The task is to find, among 8 films with (010) faces, a crystal with a surface energy of 0.760 J/m² give or take 0.090 J/m². We work through the candidates one by one, using LDA in CP2K 2026.2.

Here are the values of mean nearest-neighbour distance for the candidates, known from earlier calculations.

| candidate | crystal structure | film | mean nearest-neighbour distance (Å) |
|---|---|---|---|
| AlIn2P3(010) | Cc | 3.5 Å | 2.38 |
| SnPb4Se5(010) | R-3m | 6.4 Å | 2.77 |
| ZrTiMo2C4(010) | C2/m | 4.6 Å | 2.07 |
| VCrAs2(010) | Pmc2_1 | 6.2 Å | 2.33 |
| Ga3As2P(010) | Imm2 | 11.8 Å | 2.36 |
| TiMo(010) | Cmmm | 4.6 Å | 2.60 |
| Sn3Te2Se(010) | C2/m | 13.1 Å | 2.86 |
| ZnCdSe2(010) | Pmc2_1 | 7.2 Å | 2.46 |

For films with (010) faces, earlier results point to an opposite trend: a larger mean nearest-neighbour distance mostly means a lower surface energy. That trend guides our choice. The first candidate is AlIn2P3(010), and its surface energy comes out at 0.648 J/m². We are too low, which points to a crystal with a smaller mean nearest-neighbour distance. With 2.36 Å, Ga3As2P(010) fits, and it gives 0.815 J/m². So this crystal is the one we were searching for, and we can stop here.